Which of 14 crystals that contain silicon has an effective hole mass of 1.23 mₑ, within 0.10 mₑ, is determined with r2SCAN+rVV10 in VASP, the effective hole mass being calculated for one candidate at a time.

Earlier calculations give the following values of the band gap for the candidates.

```
candidate         band gap (eV)
Si5Sn (P2_1/m)              0.3
TiSiC2 (P-4m2)              0.8
Si3N4 (P6_3/m)              5.0
SiGe (Cm)                   0.6
Si3SnO6 (R-3)               1.3
ZrSiO4 (I-4m2)              3.8
GeSiC2 (P-4m2)              1.8
SiSe2 (Ibam)                2.0
AlSiTe (R-3m)               1.1
ScInSi2O7 (C2)              4.3
CrSiS3 (R-3)                1.2
Mg2SiGeAs4 (I-4)            1.4
HfSi4GeN8 (R3m)             2.0
Si7GeC8 (P3m1)              2.3
```

It is known from earlier results for crystals that contain silicon that the effective hole mass is mostly larger when the band gap is larger. The search is directed accordingly.

The search starts with SiGe, giving 0.16 mₑ. The value lies below the target. The next candidate, SiSe2, has a larger band gap (2.0 eV) and yields 1.28 mₑ. This crystal is therefore the one sought, and the search is ended.